Using VASP with PBE+U, volume per atom is calculated candidate by candidate to find which of 14 crystals of three elements reaches 23.9 Å³ within 0.6 Å³. The mean atomic mass of each candidate is already known and listed below.

```
candidate            mean atomic mass (u)
EuGd3B24 (P4/mmm)                   31.54
GdNi9Si2 (I4_1/amd)                 61.80
Ni2Te3O9 (P6_3/m)                   46.01
NaMn2F6 (P321)                      27.43
EuNi4Ge2 (P4_2/mnm)                 76.00
BeFe2O4 (Pnma)                      26.39
TlCoO2 (Pna2_1)                     73.83
GdPd2Ge (Pnma)                     110.68
Li16EuAl12 (I-43m)                  20.23
Mn2SO6 (P4_2/mnm)                   26.44
Na6NiO4 (Cmc2_1)                    23.69
K3GdF6 (P2_1/c)                     38.85
GdCo2Pb9 (P6/mmm)                  178.33
Gd3Ag4Ge (I4/mcm)                  121.98
```

Among crystals of three elements, a higher mean atomic mass has mostly gone with a larger volume per atom in earlier results. The choice of candidates follows this trend.

1. For GdNi9Si2, the first candidate, the calculated volume per atom is 12.3 Å³.
2. Since the value is too low, GdCo2Pb9 is tried next, having a higher mean atomic mass of 178.33 u. It yields 28.5 Å³.
3. Since the value is too high, Gd3Ag4Ge is tried next, having a lower mean atomic mass of 121.98 u. It yields 23.8 Å³.

This identifies the crystal sought, which concludes the search.